Among 9 crystals that contain oxygen, one with a Young's modulus of 237.9 GPa, within 6.0 GPa, is sought. Each candidate gets its own LDA calculation in CP2K.

The candidates, with formation energy as known from earlier calculations:

```
candidate         structure  formation energy (eV/atom)
AlGaO3     cubic perovskite                       -1.86
MgSnO3                  R-3                       -2.28
Ca3ZnO4               Pm-3m                       -2.76
ScInO3                  R3c                       -2.84
Mg2ZnCdO4              P3m1                       -2.02
CaIn2O4              spinel                       -2.24
MgTiO3                  R-3                       -3.24
RbKSn2O3               R-3m                       -1.55
SnSiO4                F-43m                       -2.11
```

For crystals that contain oxygen, earlier calculations found a lower Young's modulus mostly where the formation energy is higher. The next candidate is picked on that basis.

1. The search begins with SnSiO4, whose Young's modulus is 70.5 GPa.
2. Since the value is too low, MgTiO3 is tried next for its lower formation energy of -3.24 eV/atom. It gives 241.8 GPa.

That matches the target of 237.9 GPa within the tolerance. Search done after two runs.